## Si3Ge4Sn (Amm2): mean nearest-neighbour distance against biaxial strain in the (010) plane

We look for the biaxial strain in the (010) plane at which Si3Ge4Sn (Amm2) has a mean nearest-neighbour distance of 2.448 Å. A deviation of up to 0.002 Å is accepted. Each run is a PBE calculation with GPAW. Runs can be done at -3, -2, -1 and 0 % and nowhere else. Any answer has to come from one of these settings.

At -2 %, the first calculation gives 2.436 Å. So far the result is too low. From physics, stretching a crystal usually moves its atoms apart. The next setting is chosen on the side this points to. -1 % gives 2.447 Å. Result: -1 % gives 2.447 Å, which meets the target.